# Searching crystals that contain hafnium for a target formation energy

We search 11 crystals that contain hafnium for one with a formation energy of -2.55 eV/atom, within 0.09 eV/atom, and calculate each candidate in turn with PBEsol in VASP 6.6.1. Below, each candidate comes with its known mean atomic mass.

| candidate | structure | mean atomic mass (u) |
|---|---|---|
| Hf5C4N | R-3m | 95.45 |
| Zr2HfN3 | P6_3/mmc | 67.16 |
| HfSi2GeO8 | Pmmm | 36.27 |
| Hf3W3Si2C4 | P3m1 | 99.27 |
| HfAg2PbO4 | P-6m2 | 83.18 |
| Hf2TlSbO6 | Amm2 | 77.91 |
| HfTiGe2O6 | Amm2 | 46.76 |
| Ba4Zr2HfTiO12 | I4/mmm | 57.51 |
| HfTiSi2O8 | I-4 | 34.21 |
| HfC | P6_3/mmc | 95.25 |
| Hf4TeS7 | R3m | 88.83 |

For crystals that contain hafnium, earlier results link a higher mean atomic mass to a higher formation energy in most cases, and we pick candidates accordingly.

We begin with HfTiSi2O8 and obtain a formation energy of -3.06 eV/atom. This is too low, so we move to a crystal with a higher mean atomic mass: HfSi2GeO8, with 36.27 u. It gives -2.59 eV/atom. This is the crystal we look for, and no further candidates are needed.